# Solving for the thickness of a film with (001) faces at which BaO2 (I4/mmm) reaches a target minimum direct gap

The target is a minimum direct gap of 2.790 eV for BaO2 (I4/mmm), within 0.030 eV. The setting to vary is the thickness of a film with (001) faces. Each run uses r2SCAN+rVV10 in VASP. Only the following settings can be computed: 3.4, 6.9, 10.3 and 13.7 Å.

The first run is at 3.4 Å. It gives 3.303 eV. An extreme setting was tried first. The value there is too high. Only one direction is left open. Setting 6.9 Å is run next. It yields 2.905 eV.

The step helped, but not enough. We continue to 13.7 Å. This gives 2.702 eV. Between 6.9 Å and 13.7 Å, the value passes the target. So we run at 10.3 Å. This gives 2.769 eV. The target of 2.790 eV is met within the tolerance. The search stops here.

The next table gives each run from this solution in sequence.

| thickness (Å) | minimum direct gap (eV) |
|---|---|
| 3.4 | 3.303 |
| 6.9 | 2.905 |
| 13.7 | 2.702 |
| 10.3 | 2.769 |